**Matching a target band gap within crystals of space group Cm**

From 13 crystals of space group Cm, find one with a band gap of 1.97 eV, to within 0.10 eV. Candidates are calculated singly with MS2 in GPAW 26.7.0. The crystal structures were relaxed beforehand with another method, PBEsol. The table gives the known mean atomic mass of the candidates:

| candidate | mean atomic mass (u) |
|---|---|
| AlGaS3 | 38.6 |
| AlGa3O6 | 33.2 |
| AlGa4InN6 | 42.1 |
| Al4SbAs3 | 56.8 |
| GaAlAs2 | 61.6 |
| AlGa2P3 | 43.2 |
| Y2SiGeO7 | 35.5 |
| Si2GeSnC2 | 45.3 |
| TaNb2P3 | 76.6 |
| AlGaSe3 | 66.7 |
| GeSn2C | 80.5 |
| In2SiGeO7 | 40.2 |
| AlGaO3 | 28.9 |

Among crystals of space group Cm, a higher mean atomic mass has mostly gone with a smaller band gap in earlier results, so the search uses this as a guide.

First comes Si2GeSnC2. Its band gap is 0.00 eV.

The result lies below the target, so AlGaO3, whose mean atomic mass is lower at 28.9 u, is tried. It gives 3.44 eV.

The straight line through the last two points meets the target at a mean atomic mass near 35.9 u. The candidate closest to this is Y2SiGeO7 (35.5 u): 4.91 eV.

The rule of thumb fails for Y2SiGeO7, whose result moved away from the target. Since mean atomic mass does not settle it alone, the search goes on. Since the value is too high, the search moves to a higher mean atomic mass. The choice is AlGa2P3 (43.2 u), which gives 1.91 eV.

Match found. The search is complete after four runs.